I search for the biaxial strain in the (001) plane that brings the band gap of GeSnO4 (Cmmm) to 0.665 eV ± 0.020 eV, calculating with PBEsol in Quantum ESPRESSO. I used structures that had already been relaxed with PBE. I can run calculations only at the following settings: -2, -1, 0, +1 and +2 %.

The first run, at 0 %, gives 0.581 eV.

The value falls short of the target. With only one run I cannot tell which way to go, so I try -1 %, which gives 0.674 eV. It matches the target of 0.665 eV within the tolerance. Search complete.